**Selection of a crystal with a given maximum zone-centre phonon frequency without LO shift from crystals of space group R3m**

For 12 crystals of space group R3m, the maximum zone-centre phonon frequency without LO shift is computed one by one with r2SCAN using the unnamed plane-wave code, until a value of 452 cm⁻¹ within 9 cm⁻¹ is found. Earlier calculations have given the mean nearest-neighbour distance for every candidate. These values are collected below.

```
candidate   mean nearest-neighbour distance (Å)
AlGa2In2P5                               2.3966
Hg5Te4Se                                 2.7942
Al5SbAs3P                                2.4524
Al2In3As5                                2.5267
B5SbAs3P                                 2.0537
Ga5SbAs3P                                2.4432
AlGaIn2P4                                2.4113
Al7Sb2As4P                               2.4704
ZnS                                      2.3333
GaIn3SbP3                                2.5016
ZnTlAsSe                                 2.5189
CuGeAsTe                                 2.4382
```

Among crystals of space group R3m, those with a larger mean nearest-neighbour distance have mostly been found to have a lower maximum zone-centre phonon frequency without LO shift. The choice is guided accordingly.

For B5SbAs3P, the first candidate, a maximum zone-centre phonon frequency without LO shift of 766 cm⁻¹ is calculated. As the value lies above the target, AlGa2In2P5 is selected, having a larger mean nearest-neighbour distance of 2.3966 Å. It gives 446 cm⁻¹. This crystal is accordingly taken as the one that was looked for, and no further crystals are examined.